We are looking for a crystal among 15 films with (11-20) faces with a surface energy of 2.87 J/m², give or take 0.10 J/m². Each candidate is calculated in turn with r2SCAN in VASP. The table below lists the mean nearest-neighbour distance for each candidate, as found in earlier calculations.

```
candidate,crystal structure,film,mean nearest-neighbour distance (Å)
MgPbSe2(11-20),R-3m,4.1 Å,2.6246
Ba2Li2CS(11-20),P-6m2,6.2 Å,2.3443
AlGeP(11-20),P3m1,7.8 Å,2.3499
Mg3HgSe2S2(11-20),P3m1,6.2 Å,2.4542
BaSn5(11-20),P6/mmm,5.3 Å,3.0860
TaWN2(11-20),P-6m2,4.3 Å,2.1010
SiGe2C(11-20),P3m1,5.3 Å,2.0518
LuB2(11-20),P6/mmm,9.6 Å,2.0403
MgS(11-20),wurtzite,18.1 Å,2.4167
MgHgTe2(11-20),R3m,4.6 Å,2.7382
KBiS2(11-20),R-3m,4.2 Å,2.6773
SrZrO2(11-20),R3m,3.6 Å,2.1857
SrCuSb(11-20),P6_3/mmc,4.5 Å,2.6793
Ga4CdAs4S(11-20),R3m,6.0 Å,2.4120
NbAlN2(11-20),R-3m,5.8 Å,1.9653
```

Earlier results for films with (11-20) faces show that those with a larger mean nearest-neighbour distance mostly have a lower surface energy. We use that to pick the next candidate. We start with Ba2Li2CS(11-20), which gives 0.54 J/m². Since that falls short, we go for a smaller mean nearest-neighbour distance. NbAlN2(11-20), with a mean nearest-neighbour distance of 1.9653 Å, gives 2.92 J/m². This is close enough to the target of 2.87 J/m², so the search ends with this crystal after two runs.